### Adjusting pressure to reach a target lattice parameter a in SrS (rock salt)

The aim is to find the pressure at which the lattice parameter a of SrS (rock salt) reaches 5.97 Å, within 0.01 Å, using PET-OMat-S calculations in UPET. Runs are possible only at the following settings: 0, 1.5, 3 and 4.5 GPa.

The search begins at 0 GPa, which gives 6.06 Å. So far the result is too high. It is known that pressure usually shortens the lattice parameters. Following this, the search moves to 3 GPa and obtains 5.95 Å. With the target between the values at 0 GPa and 3 GPa, a run at 1.5 GPa follows, giving 6.00 Å. Neither 1.5 GPa nor 3 GPa is close enough, although these neighbouring settings give results on either side of 5.97 Å. Of the two, 3 GPa is closer, at 5.95 Å. A linear estimate between them reaches the target at roughly 2.4 GPa.